Target: a band gap of 2.668 eV for MgSeO4 (Cmcm), within 0.010 eV, set by biaxial strain in the (001) plane. Runs use LDA in VASP. All calculations use structures relaxed earlier with PBE. The choice of setting is restricted to -1.5, 0, +1.5 and +3 %.

The search begins at -1.5 %, giving 2.808 eV. Since the first run, at an extreme setting, came out too high, only the settings on one side remain. Setting +1.5 % follows and gives 2.667 eV.

The result is within the tolerance, so the search stops here, after two runs. Exactly 2.668 eV lies at about +1.48 %, by interpolation between runs.